At which pressure does the maximum zone-centre phonon frequency without LO shift of RuO2 (rutile) come to 755.56 cm⁻¹, within 2.00 cm⁻¹? This is found out here by a series of calculations with WC, carried out in SIESTA. For this question, the settings at which runs can be carried out are 0, 3, 6 and 9 GPa, and no others.

The first run is made at 9 GPa, and a value of 768.56 cm⁻¹ is obtained. A value that is too high was found at the first setting, which lies at the edge of the available range. All remaining candidates are on one side of it. 3 GPa is therefore chosen, and the result is 742.22 cm⁻¹. By a linear estimate through the last two points, about 6.0 GPa would be needed. The run is therefore made at 6 GPa, the nearest available setting, and gives 755.52 cm⁻¹. With 755.52 cm⁻¹ at 6 GPa, the target of 755.56 cm⁻¹ is met, after three runs in total.